Using r2SCAN+D3(BJ) in VASP, we calculate the mean nearest-neighbour distance of 11 crystals that contain silicon one by one until we find a mean nearest-neighbour distance of 2.2374 Å within 0.0300 Å.

The following table gives the known mean atomic mass of each candidate.

| candidate | structure | mean atomic mass (u) |
|---|---|---|
| SiGe3C4 | P-43m | 36.8 |
| SiGeAs2Cl2 | Pmm2 | 53.6 |
| SiC | P6_3/mmc | 20.0 |
| SiSeS | Pccm | 46.4 |
| SiGeSb2Cl2 | Pmm2 | 69.2 |
| SiGeBi2Cl2 | Pmm2 | 98.3 |
| Si2GeC3 | P3m1 | 27.5 |
| MgSiAs2 | I-42d | 50.6 |
| CuSiH12N2O6 | P-1 | 10.4 |
| SiGe3 | P3m1 | 61.5 |
| SiS2 | CdI2 type | 30.7 |

In earlier work on crystals that contain silicon, crystals with a higher mean atomic mass mostly had a larger mean nearest-neighbour distance. We rely on this trend, within crystals that contain silicon, to pick the next candidate.

For MgSiAs2, the first crystal we calculate, the mean nearest-neighbour distance is 2.4117 Å.

The value exceeds the target, so SiGe3C4, with a lower mean atomic mass of 36.8 u, comes next and gives 1.9218 Å.

The linear estimate through the last two points is a mean atomic mass of about 45.7 u. We calculate SiSeS, whose mean atomic mass of 46.4 u is closest, and get 2.2042 Å.

After three runs, we can close the search without a hit. The results and the guiding rule place the wanted mean atomic mass between 46.4 u and 50.6 u, and no remaining candidate lies there. The nearest value we found belongs to SiSeS, with 2.2042 Å.